### A numerical search through crystals that contain vanadium for a wanted mean nearest-neighbour distance

I want to find, among 11 crystals that contain vanadium, one with a mean nearest-neighbour distance of 2.682 Å, within 0.030 Å. I compute the candidates one after another with PBEsol in GPAW. The table lists the known mean atomic mass of each candidate.

<table>
<tr><th>candidate</th><th>mean atomic mass (u)</th></tr>
<tr><td>ZrTi2VSi4 (Pmmm)</td><td>43.78</td></tr>
<tr><td>Ti2V2Si3Ge (Pmmm)</td><td>44.31</td></tr>
<tr><td>VMnP2 (Pmn2_1)</td><td>41.96</td></tr>
<tr><td>VMo7 (P4/mmm)</td><td>90.32</td></tr>
<tr><td>Hf3VSi4Ge4 (C222)</td><td>82.44</td></tr>
<tr><td>VCdO3 (Cmcm)</td><td>42.27</td></tr>
<tr><td>V3MoSe8 (C2/m)</td><td>73.38</td></tr>
<tr><td>ScVPt2 (Amm2)</td><td>121.51</td></tr>
<tr><td>Ti2VWS8 (Cmm2)</td><td>48.92</td></tr>
<tr><td>SrV2P4O14 (P-1)</td><td>25.59</td></tr>
<tr><td>TaV (Cmmm)</td><td>115.95</td></tr>
</table>

Guide for the search: among crystals that contain vanadium, earlier results show that a higher mean atomic mass mostly comes with a larger mean nearest-neighbour distance.

I start with V3MoSe8. Its mean nearest-neighbour distance comes out as 2.462 Å.

Too low. The next candidate has a higher mean atomic mass: VMo7 (90.32 u). The result is 2.688 Å.

This is the crystal sought. The search is complete.